The aim is to find the strain along [110] under uniaxial stress that brings the mean nearest-neighbour distance of ZnAlCd (P4mm) to 2.6668 Å, within 0.0010 Å. This is done by a sequence of calculations with PBEsol in GPAW 26.7.0. The settings open to calculation are restricted to -3, -2, -1 and 0 %.

A first calculation is made at −2 %, giving 2.6696 Å. Because the current result is too high and stretching a crystal usually moves its atoms apart, the search proceeds to −3 %. The value found there is 2.6627 Å. Although the results for the neighbouring settings −3 % and −2 % lie on either side of the target of 2.6668 Å, both fall outside the tolerance. The best available result is therefore that for −2 %, namely 2.6696 Å. If the result is assumed to vary linearly between −3 % and −2 %, the target corresponds to about −2.4 %.